Among 14 crystals of space group Immm, we looked for a crystal with a density of 16.703 g/cm³, within 0.400 g/cm³. Each candidate was calculated separately with r2SCAN in VASP.

The following table lists the mean atomic mass, already known for each candidate.

| candidate | mean atomic mass (u) |
|---|---|
| AgW3 | 165 |
| Hf4TiB5 | 82 |
| K2Au3 | 134 |
| Sc3CoC4 | 30 |
| Nb3VO8 | 38 |
| Ti2SiGe | 49 |
| AlW3 | 145 |
| CrGe2Se3 | 72 |
| Ti3CN2 | 31 |
| TiVSi2 | 39 |
| Sc3In2N5 | 43 |
| CdPb2S3 | 104 |
| Sr3As2 | 83 |
| Nb3RuO8 | 42 |

Among crystals of space group Immm, earlier results indicated that the density was mostly higher where the mean atomic mass was higher. The search was guided by this.

First, K2Au3 was calculated, giving a density of 8.211 g/cm³. Since the value was too low, the next candidate had a higher mean atomic mass. This was AgW3, with a mean atomic mass of 165 u, and it gave 16.861 g/cm³. This was the crystal we had been looking for, and the search ended there.